Using VASP 6.6.1 and PBE, we look for the shear strain between [11-20] and [1-100] at which the calculated band gap of ZnS (wurtzite) equals 2.063 eV, allowing a deviation of 0.005 eV. The calculations in this exercise can only be run at the following settings: 0, +1.2, +2.4 and +3.6 %.

We begin with a run at 0 %, which gives 2.077 eV. Since the first run already sat at an end of the range and came out too high, the search can only move the other way. +2.4 % gives 2.025 eV. If we draw a straight line through the two most recent results, it meets the target near +0.6 %. We therefore run at +1.2 %, the closest setting we can use, and get 2.052 eV. Although the target of 2.063 eV lies between the results for 0 % and +1.2 %, which are neighbours among the available settings, neither result is close enough to count. The best we can report is +1.2 %, giving 2.052 eV. Interpolating linearly between the two results suggests that the target would be reached at about +0.7 %.